A wanted transverse strain for Ni2Pt2Si3Ge (Pm) by adjusting the strain along [010] under uniaxial stress

The aim is the strain along [010] under uniaxial stress at which Ni2Pt2Si3Ge (Pm) has a transverse strain of 0.64 %, to within 0.06 %. Calculations use MACE-MPA-0 in MACE 0.3.16. The choice is limited to -1.6, -0.8, +0.8 and +1.6 %, since calculations are possible at these settings and at no others.

Starting at -0.8 %, the result is 0.32 %.

It is known that a crystal that is stretched in one direction usually shrinks across it. Because the current value is too low, the next run used -1.6 % and obtained 0.64 %.

That result is within the tolerance, and the search stops after two runs.